Finding the pressure that gives BaSe (rock salt) the wanted minimum direct gap

For BaSe (rock salt), the minimum direct gap should come to 1.73 eV, within 0.02 eV, and the task is to find the pressure that does this. Calculations are made with rev-vdW-DF2 in VASP. The setup allows runs at 0, 2, 4 and 8 GPa, with no settings in between or beyond these.

The first run, at 0 GPa, gives 2.11 eV. The value from the first run, taken at an end of the range, was too high. The settings left to try all lie on the same side of it. Of these, 2 GPa is next, with a result of 2.01 eV.

A linear estimate from the last two points puts the target near 7.6 GPa. I run at 8 GPa, the closest setting, and get 1.72 eV. With this result inside the tolerance, the search is complete after three runs.